The aim of this series of runs is to find the pressure at which the maximum atomic spin moment of MnCd2Rh (Heusler) reaches 3.63 μB, within 0.01 μB. Each run is a PBE calculation in VASP. Runs can be carried out at 0, 1.5, 3, 4.5 and 6 GPa and at no other settings.

The first run, at 0 GPa, gives 3.73 μB. The search began at one end of the settings, where the result turned out too high. Only one direction was left open after that, and the following run, at 3 GPa, gave 3.68 μB.

A linear estimate from the last two runs places the target near 6.0 GPa, so the next run is made at the nearest available setting, 6 GPa. It yields 3.63 μB. This meets the target of 3.63 μB within the tolerance, and the search stopped after three runs in total.